Our goal here is a density of 7.961 g/cm³ for ZrHfO4 (Pc), within 0.007 g/cm³. We vary the biaxial strain in the (010) plane and calculate each setting with r2SCAN in the unnamed plane-wave code. We can only run calculations at -0.5, 0, +0.5 and +1 %, so those are the settings we have to work with.

At +0.5 %, our first calculation gives 7.871 g/cm³. Right now we are too low. Here the physics helps: stretching a crystal usually lowers its density. That points us to 0 %, which gives 7.916 g/cm³. Fitting a straight line to the last two results, we land at roughly -0.50 %. The closest setting is -0.5 %, and there we get 7.963 g/cm³. This one lands close enough to 7.961 g/cm³, inside the tolerance, and the search ends.